Locating a given density among crystals of space group R-3m

Among 11 crystals of space group R-3m, a crystal with a density of 4.15 g/cm³, to within 0.30 g/cm³, was sought. Candidates were calculated one after another with LDA, using VASP.

The candidates are listed below together with their mean atomic mass, which was known in advance.

```
candidate  mean atomic mass (u)
Bi2TeSe2                 140.70
Nb3Ir5                   154.98
CsH                       66.96
ScSi                      36.52
LuTlSe2                  134.32
In3Cu                    102.00
GaP                       50.35
Nb5Pd3                    97.97
NaLiCl2                   25.21
In2Ni3S2                  67.12
Na2Cl                     27.14
```

For crystals of space group R-3m, previous results indicated that the mean atomic mass and the density mostly rose together, those with a higher mean atomic mass having a higher density. This informed the selection. The first calculation, for In2Ni3S2, yielded 7.37 g/cm³. Being too high, the result led to the choice of ScSi, a crystal with a lower mean atomic mass of 36.52 u, which yielded 3.33 g/cm³. By a linear estimate from the two latest results, the target corresponds to a mean atomic mass of about 42.73 u. The closest remaining candidate, GaP at 50.35 u, yielded 4.25 g/cm³. The value agreed with the target of 4.15 g/cm³, so this crystal was taken as the one sought.